This report tracks a search among 9 crystals of space group F-43m for a density of 2.47 g/cm³ within 0.30 g/cm³, using PBEsol in VASP 6.6.1, one candidate per run. The candidates and their known mean atomic masses are listed below.

```
candidate   mean atomic mass (u)
LiNiRhBi                      94
CaLiGa2                       47
KLaCd4                       105
TiAlIrW                      113
InMo4S8                       58
LuAlNiRe                     112
KMg2Ga                        39
MgCr4CdSe8                    70
LiIn2Ag                       86
```

For crystals of space group F-43m, earlier results link a higher mean atomic mass mostly to a higher density. The next candidate is chosen accordingly. Run 1, LiIn2Ag: 7.25 g/cm³. Too high. We move to a lower mean atomic mass and take CaLiGa2 (47 u), which gives 4.11 g/cm³. Above target. The next candidate, KMg2Ga, has a lower mean atomic mass of 39 u and gives 2.58 g/cm³. That matches the target of 2.47 g/cm³, so this crystal is the one sought. The search ends after three runs.